Search among crystals of space group Cm for a crystal with the wanted minimum direct gap

Which of these 12 crystals of space group Cm comes to a minimum direct gap of 1.3 eV within 0.1 eV? Candidates are taken one at a time, with rev-vdW-DF2 calculations in VASP. The crystal structures had been relaxed beforehand with PBE+D3(BJ). The mean atomic mass of every candidate is already known and is listed below.

<table>
<tr><th>candidate</th><th>mean atomic mass (u)</th></tr>
<tr><td>WMo2Se3S3</td><td>78.8</td></tr>
<tr><td>WMo3S8</td><td>60.7</td></tr>
<tr><td>WSeS</td><td>98.3</td></tr>
<tr><td>Mo2SeS3</td><td>61.2</td></tr>
<tr><td>HfSn2SeS5</td><td>72.8</td></tr>
<tr><td>Ta2BiPS4O4</td><td>66.2</td></tr>
<tr><td>Ga3Se2S</td><td>66.5</td></tr>
<tr><td>Ga5InTe6</td><td>102.4</td></tr>
<tr><td>GaIn3S4</td><td>67.8</td></tr>
<tr><td>Sb4Te3S3</td><td>96.6</td></tr>
<tr><td>ScSbTe2Se</td><td>100.2</td></tr>
<tr><td>ZrHf3Se7S</td><td>101.0</td></tr>
</table>

Previous results suggest that, for crystals of space group Cm, the minimum direct gap is mostly smaller where the mean atomic mass is higher. Candidates are picked with this in mind. We begin with Sb4Te3S3. Its minimum direct gap is calculated as 0.2 eV. As the result is below the target, the next candidate should have a lower mean atomic mass. Ta2BiPS4O4, at 66.2 u, comes out at 2.2 eV. The last two results, joined by a straight line, point to a mean atomic mass of about 79.9 u. Running WMo2Se3S3 (78.8 u), the nearest remaining, gives 1.4 eV. With 1.4 eV for WMo2Se3S3, the target of 1.3 eV is met, and the search ends after three runs.